# Matching a required elastic constant C44 among crystals of three elements

The search covers 11 crystals of three elements for an elastic constant C44 of 19 GPa ± 3 GPa. Each candidate is calculated separately with PET-OMat-S in UPET 0.3.1.

The table lists the volume per atom of every candidate, taken from earlier calculations.

```
candidate  structure  volume per atom (Å³)
NbReW2          P4mm                  16.4
CoNiPt          P3m1                  12.8
Cd6TeSe5        P3m1                  30.9
Mg3HgS4         P3m1                  24.0
SrCoF6          R-3m                  12.8
Cs5AgSe3       P-62m                  48.1
FeCo4Ni3        P3m1                  10.8
Al3CuRu2      P4/mmm                  13.5
MgTiO3           R-3                  10.5
WMoSi           P3m1                  15.2
MnCdTe2        P-3m1                  26.8
```

Earlier results for crystals of three elements show that those with a larger volume per atom mostly have a lower elastic constant C44. This guides the choice of the next candidate.

1. Candidate one, Cd6TeSe5, yields 13 GPa.
2. MnCdTe2 follows, chosen for its smaller volume per atom of 26.8 Å³. Result: 7 GPa.
3. MnCdTe2 shifted the value the wrong way. Volume per atom does not account for everything here. Mg3HgS4 follows, chosen for its smaller volume per atom of 24.0 Å³. Result: 18 GPa.

The target is met within the tolerance, and this crystal ends the search.